The question here is at which biaxial strain in the (010) plane the band gap of Mg2SiGeO6 (Cc) reaches 3.325 eV, within 0.008 eV. We answer it with PBEsol calculations in VASP 6.6.1. The available settings for this search are -2.4, -1.2, 0, +1.2 and +2.4 %, so the answer has to be taken from these alone.

The initial setting is 0 %, and it gives 3.293 eV. This is too low, and a single run does not show which way to go. A second run at +1.2 % gives 3.247 eV. From a straight line through the latest two values, the target falls at roughly −0.8 %. Running the nearest setting, −1.2 %, gives 3.327 eV. This lies within the tolerance, which completes the search.